Dependence of the transverse strain of Ti4CN (I-4m2) on strain along [100] under uniaxial stress

The question is which strain along [100] under uniaxial stress brings the transverse strain of Ti4CN (I-4m2) to 0.45 %, within 0.04 %. It is answered by PBEsol calculations carried out with GPAW 26.7.0. Runs are available at -2, -1, +1 and +2 % and at no intermediate or further settings.

At +1 %, the first calculation gives −0.21 %. The result so far is too low. Since a crystal that is stretched in one direction usually shrinks across it, the next run used −2 %, which gave 0.43 %. This is within the tolerance, so the search ends after two runs.